This section describes a search for the biaxial strain in the (001) plane that brings the band gap of RbAlO2 (Fd-3m) to 3.42 eV, within a tolerance of 0.01 eV. All runs used PW91 in GPAW. The geometries entering these calculations come from a prior relaxation with PBEsol. The setting can take only the values 0, +0.8, +1.6 and +2.4 %, and no other values were available for the calculations.

Starting at 0 %, we obtain 3.52 eV. Because the first run was made at an extreme setting and its value came out too high, the search can move in one direction only. With +0.8 %, the result is 3.47 eV. A straight line through the last two runs reaches the target at about +1.60 %. The nearest available setting is +1.6 %, which gives 3.42 eV. That result lies within the tolerance, so the search stops after three runs.

To make the procedure easier to follow, the runs described above are listed here in the order they were made.

\begin{tabular}{lr}
\hline
strain (\%) & band gap (eV) \\
\hline
0 & 3.52 \\
0.8 & 3.47 \\
1.6 & 3.42 \\
\hline
\end{tabular}